**Finding the pressure that gives CdHgAsCl (P3m1) the wanted volume per atom**

Goal: find the pressure at which the volume per atom of CdHgAsCl (P3m1) is 30.12 Å³, give or take 0.07 Å³. The calculations are done with PET-OMat-S in UPET 0.3.1. Only a fixed set of settings is available for runs, namely 0, 0.5, 1 and 1.5 GPa.

Our first run is at 0 GPa, with a result of 31.59 Å³. We know that pressure lowers the volume per atom. With the current value too high, that points toward 1 GPa, which comes out at 30.61 Å³. The last two runs, joined by a straight line, point to about 1.50 GPa. So we take 1.5 GPa, the closest available setting, which gives 30.17 Å³. This is close enough to the target of 30.12 Å³, which ends the search after three runs.